**Adjusting biaxial strain in the (0001) plane to reach a chosen in-plane stress in ZnAl3GaCdO8 (R3m)**

This search varies the biaxial strain in the (0001) plane for ZnAl3GaCdO8 (R3m). The target in-plane stress is 4.1 GPa, within 0.5 GPa. Each run is a calculation with PBEsol in the unnamed plane-wave code. Calculations can be done at -1.5, -0.75, +0.75 and +1.5 % and at no other setting.

Run 1 is at +0.75 %. It gives 2.6 GPa. The value so far is too low. Since more stretching needs more tensile stress, the next setting is +1.5 %. It gives 5.1 GPa. The search ends without a match. The target 4.1 GPa lies between the results for +0.75 % and +1.5 %. These are neighbouring settings. Both results miss the tolerance. Setting +1.5 % comes closest, at 5.1 GPa. Linear interpolation gives about +1.20 %.